For Si3Ge3N8 (Pm), the aim is a mean nearest-neighbour distance of 1.813 Å within 0.007 Å. The share of Si replaced by Sn is varied, and each setting is calculated with PBEsol in VASP. We were able to run the calculations at 0, 33.3, 66.7 and 100 %, and at no other settings.

We begin at 0 %, which yields 1.762 Å. Since the value from the first run is too low and that run already used the end of the range, every remaining candidate lies on one side. The next candidate, 66.7 %, gives 1.835 Å.

From a straight line through the latest two values, the target falls at roughly 47 %. Running the nearest setting, 33.3 %, gives 1.800 Å. The search ends without a setting inside the tolerance. The target of 1.813 Å falls between the results for 33.3 % and 66.7 %, which are adjacent among the available settings, yet both miss it. 33.3 % comes closest, with 1.800 Å. Interpolating linearly between the two gives an estimate of about 46 %.